## CdNiO4 (Amm2): adjusting pressure to reach a target lattice parameter b

At which pressure does the lattice parameter b of CdNiO4 (Amm2) reach 3.0321 Å, within 0.0080 Å? We answer this with PBE+D3(BJ) calculations in VASP. Only the settings 0, 5, 10 and 15 GPa are available, so the search is limited to these values.

Run one is at 15 GPa. It gives 2.9400 Å.

Our value is too low, and pressure usually shortens the lattice parameters. The search therefore moves to 5 GPa, where we get 3.0097 Å.

Following a straight line through the two latest results, the target should lie near 1.8 GPa. The run at 0 GPa, the nearest setting, gives 3.0521 Å.

Neither 0 GPa nor 5 GPa gives a result within the tolerance, although the target of 3.0321 Å lies between them and they are neighbours. The better of the two is 0 GPa with 3.0521 Å. A straight line through both results crosses the target near 2.4 GPa.